# Ta2NbCo9 (P-3m1): setting the volume per atom through the choice of strain along [11-20] under uniaxial stress

The question is at which strain along [11-20] under uniaxial stress the volume per atom of Ta2NbCo9 (P-3m1) reaches 11.44 Å³, within 0.01 Å³. I approached it with PBEsol calculations in VASP. No settings other than -1.5, 0, +1.5 and +3 % can be used for the runs.

At 0 %, the calculation gives 11.53 Å³.

At this point the result is too high. It is known that stretching a crystal usually gives it more volume, so the search moves to -1.5 %. This gives 11.44 Å³. This meets the target within the tolerance. The search is complete after two runs.